The question for this entry: at which pressure does the mean nearest-neighbour distance of NaNbH3O (P-1) reach 1.9307 Å, within 0.0020 Å? We answer it with PBE calculations in the unnamed code. Calculations can be done at 0, 3, 6 and 9 GPa, and at no other setting.

Our first setting is 0 GPa. It gives 1.9617 Å. The current result is too high. It helps to recall that pressure usually brings the atoms closer together. Following that, we moved to 6 GPa, with a result of 1.9295 Å. This is close enough to the target of 1.9307 Å, and the search stops after two runs.